The strain along [1-100] under uniaxial stress giving a mean nearest-neighbour distance of 1.9504 Å ± 0.0006 Å for HfSiC2 (P3m1) is sought. Runs are made with PBE in GPAW. Only the settings -2.4, -1.6, -0.8 and 0 % are available for calculation.

The search begins at 0 %, which gives 1.9623 Å. The value so far is too high. Since stretching a crystal usually moves its atoms apart, the next setting was taken on the side this indicates: -1.6 %, which gave 1.9546 Å.

By a straight line through the two latest results, the target lies at about -2.47 %. The run at -2.4 %, nearest to it, gives 1.9507 Å. This meets the target: -2.4 %, with 1.9507 Å, after three runs.

The runs described above are tabulated below in order of execution.

```
strain (%)  mean nearest-neighbour distance (Å)
0                                        1.9623
-1.6                                     1.9546
-2.4                                     1.9507
```